Which pressure gives NdYO3 (P3m1) a lattice parameter a of 3.768 Å, to within 0.002 Å? This is determined by calculations with PET-OMat-S in UPET 0.3.1. Runs are possible at 0, 2, 4 and 8 GPa only.

A first calculation at 4 GPa yields 3.744 Å. The result so far is too low, and pressure usually shortens the lattice parameters. This points to 0 GPa. Result: 3.767 Å. This is within the tolerance, and the search ends after two runs.